Dependence of the mean nearest-neighbour distance of Mo2TeSe3 (P3m1) on biaxial strain in the (0001) plane

The target is a mean nearest-neighbour distance of 2.5555 Å for Mo2TeSe3 (P3m1), within 0.0020 Å. The corresponding biaxial strain in the (0001) plane is located by a sequence of PBE+D3(BJ) calculations in VASP 6.6.1. The available runs are restricted to -2.4, -1.2, 0, +1.2 and +2.4 %, and no intermediate settings can be computed.

The first run, at 0 %, gives 2.5624 Å. The current value is too high. It is known that stretching a crystal usually moves its atoms apart. The search therefore moves to -2.4 %, which yields 2.5481 Å.

Linear estimation from the last two results places the target near -1.2 %. The closest setting available is -1.2 %, where the value is 2.5550 Å. This value meets the target of 2.5555 Å within the tolerance, and no further run is needed.

The runs described above are listed below in the order in which they were performed.

```json
[
  {"strain (%)": 0, "mean nearest-neighbour distance (Å)": 2.5624},
  {"strain (%)": -2.4, "mean nearest-neighbour distance (Å)": 2.5481},
  {"strain (%)": -1.2, "mean nearest-neighbour distance (Å)": 2.5550}
]
```